# Mean nearest-neighbour distance of LiNbO2 (P6_3/mmc) as a function of pressure

We search for the pressure that brings the mean nearest-neighbour distance of LiNbO2 (P6_3/mmc) to 2.116 Å. The tolerance is 0.001 Å. All runs use PET-OMat-S in UPET. The runs are limited to 0, 1.5, 3 and 4.5 GPa.

The search begins with a run at 0 GPa, which gives 2.142 Å.

So far the result is too high. Since pressure usually brings the atoms closer together, the next run uses 1.5 GPa. The result is 2.133 Å.

A straight line through the last two runs reaches the target at about 4.3 GPa. The nearest available setting is 4.5 GPa. It gives 2.116 Å.

This falls within the tolerance of the target value, 2.116 Å. The search ends after three runs.